Target: a density of 8.459 g/cm³ for LaInAg2 (Heusler), within 0.020 g/cm³. The biaxial strain in the (110) plane is varied, and each run is calculated with r2SCAN in VASP. Only the settings -1.5, 0, +1.5 and +3 % are accessible to the calculations.

A first run at 0 % gives 8.351 g/cm³. As the value is too low and stretching a crystal usually lowers its density, the next run uses −1.5 %. The result is 8.458 g/cm³. This is within tolerance of the target, 8.459 g/cm³, and the search ends after two runs.